At which biaxial strain in the (001) plane does the volume per atom of Al2Ga2InAs5 (Cm) reach 23.561 Å³, within 0.050 Å³? Calculations with PET-OMAD-S in UPET are used to answer this question. Within this study, a crystal can be computed at -2, -1, 0, +1 and +2 % only.

An initial run is made at +2 %, and it gives 24.354 Å³. It is well established that stretching a crystal usually gives it more volume. As the current result was too high, the setting 0 % was the sensible next choice, and it returned 23.802 Å³.

Drawing a straight line through the last two points places the target near -0.9 %. The run is made at -1 %, the nearest possible setting, and returns 23.529 Å³. The value is acceptably close to 23.561 Å³, and no further runs are required.

Taken together, the runs described above are set out in the table that follows, in chronological order.

```
strain (%)  volume per atom (Å³)
2                         24.354
0                         23.802
-1                        23.529
```